**Tuning the minimum direct gap of WMo2S6 (single layer) through the biaxial strain in its plane**

At which biaxial strain in its plane does the minimum direct gap of WMo2S6 (single layer) come to 1.550 eV, within 0.010 eV? This is determined here by calculations with PBEsol, carried out in GPAW 26.7.0. Only the settings 0, +0.8, +1.6 and +2.4 % were available for the runs.

At 0 %, the first calculation gives a value of 1.811 eV. The opening run sat at one end of the available settings, and the value it produced was too high. The remaining candidates all lie on one side, so +1.6 % comes next. Its result is 1.634 eV.

From the last two runs, a linear estimate puts the target at about +2.36 %. The closest setting available is +2.4 %, and there the result is 1.550 eV. This is within the tolerance of the target, so the search ends here.